## Finding the biaxial strain in the (001) plane that sets the volume per atom of HfTiO4 (P2_1)

For HfTiO4 (P2_1), the biaxial strain in the (001) plane is changed until the volume per atom is 10.49 Å³, within 0.01 Å³. All runs are done with PET-OMat-S+D3(BJ) in UPET 0.3.1. Only the values -2.25, -1.5, -0.75 and 0 % can be sampled in the calculations.

We start at 0 %. The result is 10.57 Å³.

The value is too high at this point. We moved to -0.75 %, since stretching a crystal usually gives it more volume. The new value is 10.49 Å³.

This meets the target of 10.49 Å³ within the tolerance. The search ends.